Calculations at the PET-OMAD-S+D3(BJ) level in UPET are used here to find, one by one, which of 11 films that contain gallium has a surface energy of 1.072 J/m², within 0.040 J/m². Listed here is mean nearest-neighbour distance for the candidates, as found in earlier calculations.

| candidate | crystal structure | film | mean nearest-neighbour distance (Å) |
|---|---|---|---|
| GaAlAs2(11-20) | R3m | 8.0 Å | 2.427 |
| Ga3InN4(010) | Cm | 6.5 Å | 1.906 |
| AgGaS2(110) | I-42d | 10.0 Å | 2.290 |
| Ga5AsP4(11-20) | R3m | 3.9 Å | 2.300 |
| GaAs(110) | Pa-3 | 12.2 Å | 2.413 |
| Ga5SbAs4(010) | Cm | 8.1 Å | 2.447 |
| Al4GaSb5(100) | Imm2 | 8.7 Å | 2.637 |
| Ga4InSb5(11-20) | R3m | 6.6 Å | 2.642 |
| Al3Ga2As3P2(100) | Imm2 | 4.0 Å | 2.337 |
| Sc2GaN3(001) | I4/mmm | 13.2 Å | 2.106 |
| Al2Ga3P5(11-20) | R3m | 5.8 Å | 2.322 |

Guiding the choice is a rule from earlier results for films that contain gallium: as mean nearest-neighbour distance rises, surface energy mostly falls.

The search begins with Al2Ga3P5(11-20), which gives 1.266 J/m².

Since the result is above the target, GaAlAs2(11-20) is chosen next for its larger mean nearest-neighbour distance of 2.427 Å. Its result is 0.986 J/m².

Joining the last two results by a straight line gives a mean nearest-neighbour distance of about 2.395 Å. GaAs(110), with 2.413 Å, is nearest among those left and yields 1.055 J/m².

That matches 1.072 J/m² closely enough, so the search stops after three runs.